This search looks for the biaxial strain in the (100) plane that gives AlIn2SbP2 (Imm2) a minimum direct gap of 0.457 eV, allowing 0.020 eV. All runs are done in the unnamed code with r2SCAN+SOC. All calculations start from structures relaxed earlier with PBEsol. Runs are possible only at the following settings: -0.75, 0, +0.75 and +1.5 %.

At −0.75 %, the first calculation yields 0.793 eV. Because the starting setting lies at the edge of the range and its result is too high, the remaining settings all lie on one side. Of these, +0.75 % is run next and yields 0.583 eV.

The last two runs define a straight line that meets the target at about +1.65 %. At +1.5 %, the nearest setting available, the result is 0.455 eV. This meets the target of 0.457 eV within the tolerance, and the search is complete after three runs.